At which biaxial strain in the (100) plane does the band gap of Ba4ZrTiSn2O12 (I4/mmm) come to 2.307 eV, within 0.030 eV? Calculations with PBEsol in VASP answer this. At present, the runs are limited to -1, 0, +1 and +2 %.

The search opens with a run at +2 %, which gives 1.746 eV.

A first run at the edge of the range gave a value that was too low. Because settings remain on one side only, 0 % is tried next. It gives 2.123 eV.

A linear estimate from the previous two runs gives about −1.0 %. Next comes −1 %, the nearest available setting, with 2.301 eV.

With the target of 2.307 eV met within the tolerance, the search ends.